Setting the volume per atom of AlBN2 (P3m1) by biaxial strain in the (0001) plane

I ran PET-OMat-S in UPET to find the biaxial strain in the (0001) plane at which AlBN2 (P3m1) reaches a volume per atom of 8.45 Å³. The tolerance was 0.02 Å³. The settings available to me are -0.75, 0, +0.75 and +1.5 %, and nothing in between.

The first run, at 0 %, gives 8.36 Å³.

Right now the value is too low. Since stretching a crystal usually gives it more volume, I moved to +0.75 %. The value there is 8.46 Å³.

That result meets the target within the tolerance. No further runs are needed.

For exactly 8.45 Å³, interpolation between the runs gives about +0.675 %.